# Finding a target bulk modulus among crystals of 5 elements

There are 12 crystals of 5 elements to choose from, and the goal is a bulk modulus of 61.2 GPa within 5.0 GPa. Candidates are calculated in turn with PBE in Quantum ESPRESSO. Earlier calculations already provide the formation energy of all candidates:

```
candidate      structure  formation energy (eV/atom)
NaLi2C3N3O3           Cm                     -1.0072
NaLiMgC2O6            R3                     -1.9339
KNaNbSbO6          F-43m                     -1.9757
LaScAlBiO6            R3                     -2.6358
SrZrTiPbO6          Pmm2                     -2.7787
BaSrLiReO6         F-43m                     -2.3412
Al2GaInSb2As2       Fmm2                     -0.2389
Al2Ga2Sb2AsP          Pm                     -0.2551
Al4Ga2SbAs4P        C222                     -0.3921
CaCdH2Cl2O2         P3m1                     -1.6218
MgSc4ZnN4F4        F-43m                     -2.0951
ZrHfTiGeO8          Pmmm                     -2.8280
```

The choice follows a trend seen in earlier results for crystals of 5 elements: those with a higher formation energy mostly have a lower bulk modulus. For ZrHfTiGeO8, the first candidate, the result is 204.4 GPa. To bring the value down, the next candidate has a higher formation energy: Al2Ga2Sb2AsP (-0.2551 eV/atom). The result is 55.4 GPa. A linear estimate from the last two points places the target near a formation energy of -0.3553 eV/atom. The nearest candidate left is Al4Ga2SbAs4P (-0.3921 eV/atom), which gives 63.7 GPa. That is within the tolerance, so this crystal is the one being looked for.